## Finding a target density among crystals of space group P4/mmm

The target is a density of 5.96 g/cm³, with a tolerance of 0.40 g/cm³. The candidates are 9 crystals of space group P4/mmm. The density comes from MS-B86bl calculations in VASP, one crystal at a time.

Each candidate is listed below with its mean atomic mass, which is already known.

| candidate | mean atomic mass (u) |
|---|---|
| AgPt | 151.5 |
| SrMgO2 | 36.0 |
| SrCdO2 | 58.0 |
| BaSrO2 | 64.2 |
| TaNb2Mo3 | 109.1 |
| TaMoC2 | 75.2 |
| TaW2Mo3 | 139.4 |
| AlInSe2 | 74.9 |
| GaInAs2 | 83.6 |

Earlier results for crystals of space group P4/mmm show that a higher mean atomic mass mostly goes with a higher density. This guides the choice of candidates.

The first candidate is GaInAs2. Its density comes out at 6.54 g/cm³.

This is too high. A crystal with a lower mean atomic mass is next: TaMoC2, with 75.2 u. It gives 11.65 g/cm³.

The run for TaMoC2 went the wrong way. The mean atomic mass evidently does not settle the outcome by itself. Since the result is too high, we turn to SrCdO2, which has a lower mean atomic mass (58.0 u). It gives 6.15 g/cm³.

This crystal is the one sought. The search ends.